**Adjusting share of Al replaced by Sn to reach a chosen lattice parameter c for TiNbAl6 (Cmmm)**

Runs with r2SCAN in the unnamed code are used to pin down the share of Al replaced by Sn at which the lattice parameter c of TiNbAl6 (Cmmm) equals 5.4365 Å, to within 0.0030 Å. Runs can only be done at 0, 2.78, 4.17 and 16.67 %. Nothing in between is available.

Starting at 2.78 %, the result is 5.4271 Å. Too low so far. A second run at 4.17 % is needed to see which way to move. Result: 5.4348 Å. That is near enough to 5.4365 Å. Search finished after two runs.